For ZnCuSe2 (R3m), an in-plane stress of -2.350 GPa is targeted, with a tolerance of 0.200 GPa. The biaxial strain in the (0001) plane is varied, and each setting is calculated with r2SCAN in GPAW. The search is restricted to -2, -1, +1 and +2 %, since runs are possible at these settings alone.

At +1 %, the result is 1.185 GPa. It is known that more stretching needs more tensile stress. With the current value too high, this fixes the side on which the next setting lies. The run at -1 % gave -1.216 GPa. A straight line through the last two runs reaches the target at about -1.9 %. The nearest available setting is -2 %, which gives -2.461 GPa. The target was -2.350 GPa, and this result lies within the tolerance. The search therefore ends.

All runs are collected in the following table. They appear in the order in which they were carried out.

\begin{tabular}{lr}
\hline
strain (\%) & in-plane stress (GPa) \\
\hline
1 & 1.185 \\
-1 & -1.216 \\
-2 & -2.461 \\
\hline
\end{tabular}